## Finding the strain along [100] under uniaxial stress that gives GaIn2Sb3 (Imm2) a target mean nearest-neighbour distance

We determine, through calculations with AM05 in VASP, the strain along [100] under uniaxial stress at which the mean nearest-neighbour distance of GaIn2Sb3 (Imm2) equals 2.7269 Å within 0.0006 Å. Runs were possible at 0, +1.2, +2.4 and +3.6 % and at no other settings, which limits the question to these points.

Starting at 0 %, the calculation returns 2.7171 Å. The value so far was too low. Because stretching a crystal usually moves its atoms apart, the next run used +2.4 %, which gave 2.7268 Å. The value is therefore acceptable, and the search concludes after two runs in total.